For CdHgS2 (P3m1), the goal is a uniaxial stress of 0.892 GPa within 0.100 GPa, and the strain along [0001] under uniaxial stress that gives it is sought through PET-MAD-S 1.6 calculations in UPET. Only the settings -2, -1, +1 and +2 % were available for the runs.

At +1 %, the first run yields 0.597 GPa.

With the value too low, the choice of the next setting follows from the fact that more stretching needs more tensile stress. It is +2 %, with a result of 1.211 GPa.

No available setting reaches the target of 0.892 GPa within the tolerance. It lies between the results for the neighbouring settings +1 % and +2 %, but neither comes close enough. The closest is +1 %, with 0.597 GPa, and a straight line between the two results reaches 0.892 GPa at about +1.5 %.